# Target density for SiO2 (P6_222): search over pressure

For SiO2 (P6_222), the pressure is varied until the density comes to 2.45 g/cm³ within 0.01 g/cm³. Runs use Quantum ESPRESSO 7.5 with PBE. Runs are possible only at 0, 2.5, 5 and 10 GPa.

A first run at 10 GPa yields 2.54 g/cm³. So far the value is too high. Given that pressure raises the density, 5 GPa is run next and produces 2.46 g/cm³. With this result inside the tolerance, the search for 2.45 g/cm³ is complete.